# Control of the strain normal to the plane of W7Mo (C2/m) by biaxial strain in the (001) plane

We searched for the biaxial strain in the (001) plane at which the strain normal to the plane of W7Mo (C2/m) equals 2.0 % to within 0.2 %. All runs used EAM as implemented in LAMMPS. The calculations are limited to -2.4, -1.2, +1.2 and +2.4 %.

At -1.2 %, the first calculation gave 1.0 %. So far the result is too low. It is known that a crystal that is stretched in a plane usually gets thinner across it. The search therefore moves to -2.4 %. There the value is 2.0 %. This lies within the tolerance of the target value. No further runs are needed.